The biaxial strain in the (001) plane at which Sc2GeTe2Se2 (I-4m2) reaches a chosen in-plane stress

The question is which biaxial strain in the (001) plane gives Sc2GeTe2Se2 (I-4m2) an in-plane stress of 2.4 GPa, to within 0.3 GPa, and it is answered by r2SCAN calculations in VASP. Calculations are available only at -2, -1, +1 and +2 %, so the answer has to be chosen from among these settings.

At +1 %, the first run gives a value of 1.4 GPa.

As the value we have is too low, we use the fact that more stretching needs more tensile stress to decide where to go next. This points to +2 %, for which the calculation gives 2.6 GPa.

The result agrees with 2.4 GPa to within the tolerance, and no further runs are needed.